Calculations with PBEsol in the unnamed plane-wave code are used to find the share of Zr replaced by Hf that brings the lattice parameter c of ZrMn2 (P6_3/mmc) to 8.0273 Å, within 0.0040 Å. Calculations can be done at 0, 25, 75 and 100 % and at no other setting.

The search begins at 0 %, with a result of 8.0940 Å. A value that is too high at the outermost setting leaves a single direction open. The search therefore continues with 25 % and obtains 8.0786 Å. Moving in the same direction, since the last step did not go far enough, the next run at 75 % yields 8.0300 Å. This meets the target. The setting 75 % gives 8.0300 Å, reached in three runs.